## Search among crystals of three elements for a target maximum zone-centre phonon frequency without LO shift

Runs with SevenNet-0+D3(BJ) in SevenNet 0.13.0 are used to find a crystal with a maximum zone-centre phonon frequency without LO shift of 966.55 cm⁻¹, within 30.00 cm⁻¹. There are 12 crystals of three elements to choose from, and they are calculated one at a time.

The mean atomic mass is known for all candidates. The table lists it.

\begin{tabular}{lrr}
\hline
candidate & structure & mean atomic mass (u) \\
\hline
ZnGeN2 & R3m & 42 \\
V4Cu2O11 & C2/m & 30 \\
MgNb2O6 & P2\_12\_12 & 34 \\
SnSiO4 & P2 & 35 \\
NaBeSb & P6\_3/mmc & 51 \\
ZnCd2O3 & Imm2 & 56 \\
NbAlO4 & P-4m2 & 31 \\
MoSeS & P-6m2 & 69 \\
GaIn3Se4 & Cm & 91 \\
Li2SnO3 & Cmc2\_1 & 30 \\
Ga4Sb3P & P-4m2 & 84 \\
LiInO2 & P4/nmm & 38 \\
\hline
\end{tabular}

Among crystals of three elements, a higher mean atomic mass mostly goes with a lower maximum zone-centre phonon frequency without LO shift. The search uses this to pick candidates.

The first candidate is MgNb2O6. Its maximum zone-centre phonon frequency without LO shift comes out as 837.77 cm⁻¹. Too low a value calls for a lower mean atomic mass. The next candidate is V4Cu2O11, at 30 u. The result is 952.02 cm⁻¹. The result matches the target of 966.55 cm⁻¹ within the tolerance. The search ends with this crystal.